We search 11 selenium vacancies for a defect formation energy of 2.79 eV, within 0.06 eV. Each candidate is calculated in turn with PBE+D3(BJ) in VASP 6.6.1. Earlier calculations provide the maximum shift of a host atom for each candidate, as listed in the table.

```json
[
  {"candidate": "TiPt3Se7S", "crystal structure": "Pm", "defect": "Se vacancy (site 6 of 7), cell of 23 atoms", "max. shift of a host atom (Å)": 0.078},
  {"candidate": "PtSn3Se8", "crystal structure": "P2/m", "defect": "Se vacancy (site 3 of 4), cell of 23 atoms", "max. shift of a host atom (Å)": 0.553},
  {"candidate": "Pt4Se5S3", "crystal structure": "P3m1", "defect": "Se vacancy (site 2 of 5), cell of 35 atoms", "max. shift of a host atom (Å)": 0.074},
  {"candidate": "GeSn2Se6", "crystal structure": "C2/m", "defect": "Se vacancy (next to 1 Ge and 2 Sn), cell of 26 atoms", "max. shift of a host atom (Å)": 0.342},
  {"candidate": "Bi6TeSe5", "crystal structure": "P3m1", "defect": "Se vacancy (site 2 of 5), cell of 35 atoms", "max. shift of a host atom (Å)": 0.253},
  {"candidate": "Mo4Se7S", "crystal structure": "P3m1", "defect": "Se vacancy (site 6 of 7), cell of 35 atoms", "max. shift of a host atom (Å)": 0.040},
  {"candidate": "WMo3Se3S5", "crystal structure": "P3m1", "defect": "Se vacancy (site 2 of 3), cell of 35 atoms", "max. shift of a host atom (Å)": 0.034},
  {"candidate": "TaNbSe2S2", "crystal structure": "P-6m2", "defect": "Se vacancy, cell of 23 atoms", "max. shift of a host atom (Å)": 0.385},
  {"candidate": "ScSbTe2Se", "crystal structure": "R3m", "defect": "Se vacancy, cell of 34 atoms", "max. shift of a host atom (Å)": 0.139},
  {"candidate": "AlSbSe3", "crystal structure": "P3m1", "defect": "Se vacancy (next to 3 Sb), cell of 34 atoms", "max. shift of a host atom (Å)": 0.190},
  {"candidate": "SbSeI", "crystal structure": "Pnma", "defect": "Se vacancy, cell of 23 atoms", "max. shift of a host atom (Å)": 0.525}
]
```

For selenium vacancies, a larger maximum shift of a host atom mostly goes with a lower defect formation energy. The search uses this trend to pick candidates.

We start with the Se vacancy in TaNbSe2S2. The calculated defect formation energy is 2.47 eV. Since the result is too low, the Se vacancy in GeSn2Se6 comes next. Its maximum shift of a host atom of 0.342 Å is smaller. The calculation gives 0.99 eV. For the Se vacancy in GeSn2Se6, the value moved away from the target, contrary to the rule of thumb. The maximum shift of a host atom alone does not decide the result. We continue. Since the result is too low, the Se vacancy in WMo3Se3S5 comes next. Its maximum shift of a host atom of 0.034 Å is smaller. The calculation gives 2.76 eV. This is the crystal that was sought.